The task is to find, among 11 films with (11-20) faces that contain phosphorus, one with an electron affinity of 5.00 eV within 0.06 eV. Candidates are calculated one by one with r2SCAN in GPAW 26.7.0. Structural relaxation preceded these calculations and used PBEsol. The following table lists the band gap for every candidate, taken from earlier calculations.

\begin{tabular}{lrrr}
\hline
candidate & crystal structure & film & band gap (eV) \\
\hline
AlGaInP3(11-20) & P3m1 & 5.9 Å & 0.80 \\
Ga2PN(11-20) & P3m1 & 7.0 Å & 1.47 \\
AlGa2AsP2(11-20) & P3m1 & 5.9 Å & 0.61 \\
In2SbP(11-20) & R3m & 4.4 Å & 1.75 \\
RbBa2PCl2(11-20) & P-6m2 & 8.9 Å & 1.26 \\
Al3AsP2(11-20) & P3m1 & 9.8 Å & 1.20 \\
AlP(11-20) & wurtzite & 9.7 Å & 2.23 \\
Al2AsP(11-20) & R3m & 5.9 Å & 0.54 \\
In3As2P(11-20) & P3m1 & 4.2 Å & 1.87 \\
ZnGaPS(11-20) & R3m & 7.6 Å & 2.33 \\
GaInP2(11-20) & P3m1 & 4.0 Å & 2.16 \\
\hline
\end{tabular}

The search is guided by a trend seen in earlier results for films with (11-20) faces that contain phosphorus: where the band gap is larger, the electron affinity is mostly smaller. For the first candidate, GaInP2(11-20), the electron affinity comes out as 3.74 eV. The value is too low. With a smaller band gap of 1.26 eV, RbBa2PCl2(11-20) is next and gives 1.46 eV. The rule of thumb fails for RbBa2PCl2(11-20), whose result moved away from the target. The band gap does not settle the matter alone. To raise the result, a crystal with a smaller band gap is taken: AlGa2AsP2(11-20) (0.61 eV). Its result is 5.02 eV. Its result meets the target of 5.00 eV within the tolerance, and the search among the crystals ends.